Of 9 crystals of space group I-4, one was sought with a band gap of 3.04 eV, within 0.08 eV. The band gap was calculated candidate by candidate, using evGW0@r2SCAN in VASP. The calculations started from structures already relaxed with HSE06.

Listed below is the mean atomic mass of each candidate, known in advance.

| candidate | mean atomic mass (u) |
|---|---|
| Cu2ZnSnS4 | 54.93 |
| Mg2SiPbP4 | 50.97 |
| Ga4InSb4P | 91.17 |
| Al4InSb4P | 74.08 |
| InB4Sb4P | 67.61 |
| HfSi5N8 | 30.78 |
| SrCaTiPtO6 | 46.66 |
| MgGa2SiAs4 | 61.44 |
| GaInCdSiAs4 | 78.09 |

Earlier results for crystals of space group I-4 showed that those with a higher mean atomic mass mostly had a smaller band gap. This guided the choice of candidates.

First candidate: InB4Sb4P. Its band gap came out as 1.23 eV. Result too low. Moved to a lower mean atomic mass with SrCaTiPtO6 (46.66 u): 3.00 eV. Its result lay within the tolerance, so this was the crystal looked for. The search ended after two runs.